We sought the pressure at which the band gap of PbAs2S4 (Pnma) reaches 0.358 eV, within 0.020 eV, using LDA calculations in VASP. The crystal structures used in these calculations had previously been relaxed at the PBE level. Runs can be carried out only at 0, 2, 4 and 8 GPa, with no intermediate settings.

Starting at 0 GPa, we obtain 0.699 eV.

With the first run placed at one end of the range of settings and its result too high, all remaining candidates lie on a single side. Among them, 2 GPa comes next, and it gives 0.591 eV.

From a straight line through the last two points, the target should lie at roughly 6.3 GPa. The run at 8 GPa, the nearest setting available, yields 0.370 eV.

With this result inside the tolerance, the search stops, having taken three runs in total.